Screening of crystals of two elements for a target density

Calculations with PBE in VASP 6.6.1 were run one candidate at a time to find which of 14 crystals of two elements gives a density of 7.4 g/cm³ within 0.3 g/cm³.

The mean atomic mass was known for each candidate in advance:

| candidate | mean atomic mass (u) |
|---|---|
| Mg2B3 (P-6m2) | 16.2 |
| WS2 (rutile) | 82.7 |
| GaAs3 (Pm-3n) | 73.6 |
| HfN (P4/mmm) | 96.2 |
| Cs3Rh (Cu3Au type) | 125.4 |
| TiTe (zinc blende) | 87.7 |
| YTl2 (fluorite) | 165.9 |
| SnO2 (P4_2/nmc) | 50.2 |
| GaAs (CsCl type) | 72.3 |
| MnRh2 (cubic Laves) | 86.9 |
| Zr3C2 (P4/mmm) | 59.5 |
| TiTe3 (P6/mmm) | 107.7 |
| Ta2Cu (cubic Laves) | 141.8 |
| MgO (Amm2) | 20.2 |

Earlier results for crystals of two elements showed that those with a higher mean atomic mass mostly had a higher density. This trend was used to choose the next candidate. The first candidate was HfN, with a density of 10.0 g/cm³. To bring the value down, a lower mean atomic mass was needed. Zr3C2, at 59.5 u, was calculated and returned 4.8 g/cm³. A straight line through the last two results put the target at a mean atomic mass of about 77.9 u. Of the remaining candidates, GaAs3 came nearest (73.6 u) and gave 6.2 g/cm³. The last two results, joined by a straight line, indicated a mean atomic mass of roughly 85.7 u. The next candidate was MnRh2 (86.9 u), giving 9.3 g/cm³. By linear estimate, the target corresponded to a mean atomic mass of about 78.7 u. WS2 was the closest remaining match at 82.7 u and gave 7.4 g/cm³. This crystal fulfilled the target, 7.4 g/cm³, and the search ended after five runs.